For TaAlO4 (Cmmm), the task is to find the pressure at which the volume per atom equals 10.053 Å³ to within 0.020 Å³. The runs below are PET-OMAD-S calculations done in UPET 0.3.1. The runs can only be made at the following settings: 0, 3, 6 and 9 GPa.

We start at 0 GPa. This gives 10.326 Å³.

At this point the value is too high. It is known that pressure lowers the volume per atom, so the search moves to 6 GPa. The result there is 10.061 Å³. That is close enough to 10.053 Å³, and no further runs are needed.